At which biaxial strain in the (0001) plane does the minimum direct gap of Zn2CdSeS2 (P3m1) reach 2.07 eV, within 0.01 eV? Calculations with mBJ in VASP 6.6.1 should answer this. The geometries used here had been relaxed with PBEsol first. Calculations can be done at -2.4, -1.2, 0, +1.2 and +2.4 % and at no other setting.

At 0 %, the result is 2.15 eV. The value is above the target. To see which way the setting acts, we try -1.2 % and get 2.07 eV. Good enough. The search is finished.